**Searching indium-doped crystals for a wanted substitution energy**

This entry searches 12 indium-doped crystals for one with a substitution energy of 4.9 eV, allowing 0.1 eV. I calculate candidates in turn with PBEsol, using the unnamed code.

Earlier calculations already give the change in volume per atom for every candidate. These values are collected in the following table.

| candidate | crystal structure | defect | change in volume (%) |
|---|---|---|---|
| TaW2C | R-3m | In-doped, cell of 28 atoms | 0.11 |
| Al5NiCu | R3m | In-doped, cell of 28 atoms | 2.19 |
| Zn3Cd2Se4S | R3m | In-doped, cell of 40 atoms | 0.98 |
| SiGe2Sn | R3m | In-doped, cell of 32 atoms | 1.53 |
| Ag5HgSn2 | Pm | In-doped, cell of 32 atoms | -0.38 |
| Mg3ZnO4 | Pm-3m | In-doped, cell of 32 atoms | 4.34 |
| TiAg | P4/nmm | In-doped, cell of 32 atoms | 0.79 |
| CsEuSi4 | Pmmm | In-doped, cell of 24 atoms | 2.00 |
| ZnS | P6_3mc | In-doped, cell of 32 atoms | 2.89 |
| ScTaPb2O6 | Amm2 | In-doped, cell of 40 atoms | -0.09 |
| Ge3Sn | P-3m1 | In-doped, cell of 32 atoms | 1.22 |
| Co2NiSi6 | P-3m1 | In-doped, cell of 36 atoms | 2.16 |

For indium-doped crystals, earlier results suggest that a larger change in volume per atom mostly goes with a higher substitution energy, and the choice of candidates follows this.

In-doped CsEuSi4 is calculated first and gives 0.3 eV.

That is too low, so the next candidate should have a larger change in volume per atom: In-doped Mg3ZnO4, with 4.34 %. It gives 4.9 eV.

The search is complete after two runs, since this crystal is the one that was looked for.